Goal: find the pressure at which the lattice parameter c of SrScCu10 (P6/mmm) equals 8.06 Å to within 0.01 Å. Method: PBE calculations in GPAW. Runs can be done at 0, 4, 8 and 16 GPa, and at no other setting.

We start at 0 GPa. The result is 8.20 Å. At this point the result is too high. It is known that pressure usually shortens the lattice parameters. Applying this, the next setting is 8 GPa, and the run gives 8.06 Å. This lies within the tolerance around the target, and the search is complete after two runs.